Which of 15 films that contain sulfur has an electron affinity of 3.5 eV, within 0.1 eV? To answer this, we calculate the electron affinity with LDA in SIESTA 5.4.2, one candidate at a time.

Each candidate's mean nearest-neighbour distance has been calculated before, and the values are summarised below.

| candidate | crystal structure | film | mean nearest-neighbour distance (Å) |
|---|---|---|---|
| MgZnSeS(11-20) | P3m1 | 4.0 Å | 2.3245 |
| Ge2TeS(11-20) | R3m | 6.0 Å | 2.4995 |
| Zn2SeS(11-20) | R3m | 7.9 Å | 2.3052 |
| Y3P3S2O10(100) | – | 10 Å, S at the surface | 1.7226 |
| Cd2TeS(110) | – | 9 Å, S at the surface | 2.5680 |
| Hg3TeS2(110) | – | 7 Å, S at the surface | 2.6223 |
| Li2S(11-20) | P6_3/mmc | 5.8 Å | 2.2994 |
| Pb2TeS(010) | – | 8 Å, S at the surface | 2.9470 |
| SrCu2S2(101) | I4/mmm | 10.7 Å | 2.4207 |
| CdS(110) | zinc blende | 14.4 Å | 2.4725 |
| Ge5S4O6(0001) | – | 10 Å, S at the surface | 1.8850 |
| CaSO4(001) | Cmcm | 3.5 Å | 1.6430 |
| SnS(010) | Pnma | 6.0 Å | 2.5205 |
| CdHgS2(11-20) | R3m | 6.2 Å | 2.4658 |
| MgCdTeS(11-20) | R3m | 6.5 Å | 2.5027 |

Since earlier results for films that contain sulfur show that a larger mean nearest-neighbour distance mostly goes with a larger electron affinity, we can use the mean nearest-neighbour distance to guide the choice. Our first choice is SrCu2S2(101), and its electron affinity turns out to be 3.8 eV. Too high. Zn2SeS(11-20), with a smaller mean nearest-neighbour distance of 2.3052 Å, comes next. It yields 3.6 eV. That is close enough to 3.5 eV, and the search ends with this crystal.